### Working out the share of Zn replaced by Cd needed for a given density in ZnS (zinc blende)

We wanted to find the share of Zn replaced by Cd at which ZnS (zinc blende) had a density of 4.87 g/cm³, give or take 0.03 g/cm³. For that we ran PBEsol in the unnamed plane-wave code. Only the settings 0, 25, 50, 75 and 100 % are admissible for the calculations.

The first run, at 50 %, gave 4.60 g/cm³.

Since the result was too low and one run said nothing about the direction, the next run went at 100 %. It came out at 4.86 g/cm³.

That was within the tolerance, so we stopped there.